We have 10 films that contain gallium and want the one with an ionisation energy of 5.211 eV, allowing 0.040 eV. The ionisation energy is calculated with PBEsol in VASP 6.6.1 for one candidate at a time.

Earlier calculations give the mean nearest-neighbour distance of each candidate, listed in the table below.

```
candidate            crystal structure                    film  mean nearest-neighbour distance (Å)
LiGaO2(11-20)                     R-3m                   7.3 Å                                1.931
GaBP2(11-20)                       R3m                   7.1 Å                                2.032
AlGa3InP5(11-20)                   R3m                   5.9 Å                                2.356
Sc5Al3Ga2N10(11-20)                  –  8 Å, Ga at the surface                                2.046
Al2Ga2SiO8(001)                   C2/m                  14.9 Å                                1.800
Ga3AsP2(100)                     I-4m2                   3.9 Å                                2.304
AlGa2SbP2(11-20)                  P3m1                   6.0 Å                                2.394
Al2GaAs2P(100)                    Imm2                   4.0 Å                                2.350
Ga2In3SbAs4(100)                  Imm2                   6.4 Å                                2.557
GaTlAsP(11-20)                     R3m                   6.2 Å                                2.421
```

Earlier results tell us something useful here: among films that contain gallium, the ionisation energy is mostly lower when the mean nearest-neighbour distance is larger. The choice of candidates follows this trend.

1. Our first run is for AlGa2SbP2(11-20), which gives 5.127 eV.
2. Since we are below the target, we move to a smaller mean nearest-neighbour distance and try Al2GaAs2P(100), with a mean nearest-neighbour distance of 2.350 Å. This gives 5.558 eV.
3. We need a lower result, which points to a larger mean nearest-neighbour distance. AlGa3InP5(11-20), with 2.356 Å, gives 5.426 eV.

The search ends here without a hit. The rule that guided it, combined with what we computed, points to a mean nearest-neighbour distance somewhere from 2.356 Å to 2.394 Å. There is no untried candidate in that interval, so we stop. For the record, the closest result was the one for AlGa2SbP2(11-20), at 5.127 eV.